The question is which of 11 zinc-doped crystals that contain molybdenum has a change in volume per atom of -0.44 %, within 0.05 %. The change in volume per atom is calculated with PBEsol in VASP, one candidate at a time.

The following values of the distance to the site's neighbours were calculated earlier. There is one per candidate.

```
candidate   crystal structure                      defect  mean distance to neighbours (Å)
TiAl6Mo                  C2/m  Zn-doped, cell of 24 atoms                            2.766
Ti3Al8Mo                 Imm2  Zn-doped, cell of 24 atoms                            2.777
NbPt4MoSi6                 Pm  Zn-doped, cell of 24 atoms                            2.539
Al5Mo                  P6_322  Zn-doped, cell of 36 atoms                            2.764
Al10WMo                  P312  Zn-doped, cell of 48 atoms                            2.760
HfMo2             cubic Laves  Zn-doped, cell of 24 atoms                            2.655
TlMo3Te3               P6_3/m  Zn-doped, cell of 28 atoms                            3.484
InMo3Te3               P6_3/m  Zn-doped, cell of 28 atoms                            3.440
AlMoSi                 P3_212  Zn-doped, cell of 27 atoms                            2.662
AlMoB                    Cmcm  Zn-doped, cell of 30 atoms                            2.320
Mo5SiB2                I4/mcm  Zn-doped, cell of 32 atoms                            2.613
```

Candidates are chosen with one trend in mind. In earlier results for zinc-doped crystals that contain molybdenum, those with a larger distance to the site's neighbours mostly show a smaller change in volume per atom.

1. The search starts with Zn-doped AlMoSi. The result is -0.10 %.
2. The value is too high. The next crystal, Zn-doped Ti3Al8Mo, has a larger distance to the site's neighbours of 2.777 Å. The result is -0.45 %.

This matches the target of -0.44 % within the tolerance. The search ends with this crystal.